Aim: to find the pressure at which the mean nearest-neighbour distance of KScHf2O6 (Amm2) reaches 2.081 Å, within 0.001 Å. Method: PBEsol calculations in VASP. No setting other than 0, 2.5, 5 and 10 GPa can be used in the runs.

First setting: 10 GPa. Result: 2.058 Å.
At this stage the result is too low, and pressure usually brings the atoms closer together. Setting 5 GPa is therefore run next. It gives 2.069 Å.
The last two runs, joined by a straight line, place the target at about -0.5 GPa. At 0 GPa, the nearest setting available, the result is 2.081 Å.
This meets the target of 2.081 Å within the tolerance, and the search stops here.